**A worked example: strain along [0001] under uniaxial stress and the maximum zone-centre phonon frequency without LO shift of Al2O3 (R-3c)**

Here we search for one setting. What strain along [0001] under uniaxial stress brings the maximum zone-centre phonon frequency without LO shift of Al2O3 (R-3c) to 702.74 cm⁻¹? We accept any result within 0.90 cm⁻¹. The runs use VASP with PBE. The answer must come from the settings we can actually run. Those are 0, +0.8, +1.6 and +2.4 %, and only those.

Our starting point is 0 %. There the value is 719.53 cm⁻¹. The first run sat at the edge of the available settings. Its result was too high, so every remaining candidate lies on one side. We try +1.6 % and get 707.96 cm⁻¹.

From a straight line through the last two results, we expect the target near +2.32 %. The nearest setting on offer is +2.4 %. There we get 702.18 cm⁻¹. The result lies within the tolerance. The search is over after three runs.